This section searches for the share of Ag replaced by Al that brings the lattice parameter a of Ag (fcc) to 4.082 Å, to within 0.004 Å, using EAM calculations in LAMMPS. For this question the available settings are 0, 25, 50, 75 and 100 %. No other values can be computed.

At 75 %, the first run yields 4.057 Å.

This lies below the target. To see which way the value moves, a second run is made at 50 %, which gives 4.061 Å.

The last step went the right way but not far enough, so the next run is at 25 %, further on. It gives 4.071 Å.

Moving on in the same direction, the next run at 0 % gives 4.090 Å.

Between 0 % and 25 %, two neighbouring settings, the result passes the target of 4.082 Å, yet neither run lands within the tolerance. The best available setting is 0 %, which gives 4.090 Å. Joining the two results with a straight line suggests about 11 %.